### Search over biaxial strain in the (10-10) plane for a target volume per atom in Cr2O3 (R-3c)

This search looks for the biaxial strain in the (10-10) plane at which Cr2O3 (R-3c) has a volume per atom of 9.481 Å³, within 0.020 Å³. Each run uses PBEsol in VASP 6.6.1. Runs are available only at -2, -1, 0, +1 and +2 %.

The first run, at 0 %, gives 9.317 Å³.

So far the result is too low. Because stretching a crystal usually gives it more volume, the search moved to +2 %. That run gave 9.481 Å³. This is within the tolerance of the target, so the search stops.